**Target effective hole mass within a set of crystals that contain tin**

This section searches 10 crystals that contain tin for one with an effective hole mass of 1.198 mₑ within 0.070 mₑ. Each candidate's effective hole mass is calculated in turn with PBEsol, using GPAW with local orbitals. Note on method: the structures were relaxed with r2SCAN ahead of, and independently of, the calculations reported here.

The band gap of each candidate is known from earlier calculations and is listed below.

```
candidate	structure	band gap (eV)
TiGeSn2Se4S4	C2	0.95
ZrHfSn2O8	P2_1	2.43
Li2MgSnSe3S	Pc	1.97
Li2MgSnSe2S2	Pc	2.12
Be2SiSnSbAs3	P1	0.31
Si2GeSnO8	C2	3.42
Be2SiSnAs4	I-4	0.65
Li2MgSnSe4	Pc	1.85
Ti2SiSnO8	Imm2	1.43
ZrHfSn2O8	P-1	2.43
```

Earlier results for crystals that contain tin show that those with a larger band gap mostly have a larger effective hole mass, and this guides the choice of candidates. First to be calculated is Be2SiSnSbAs3, with an effective hole mass of 0.153 mₑ. The value falls short of the target, so the next candidate should have a larger band gap. Ti2SiSnO8, at 1.43 eV, gives 1.746 mₑ. Linear estimate from the last two results: band gap about 1.04 eV. Closest remaining candidate: TiGeSn2Se4S4, at 0.95 eV. Result: 0.807 mₑ. On the basis of the search rule and the values obtained, the required band gap lies between 0.95 eV and 1.43 eV. None of the candidates not yet calculated has a band gap in this interval, and the search therefore stops here. The nearest value obtained was 0.807 mₑ, for TiGeSn2Se4S4.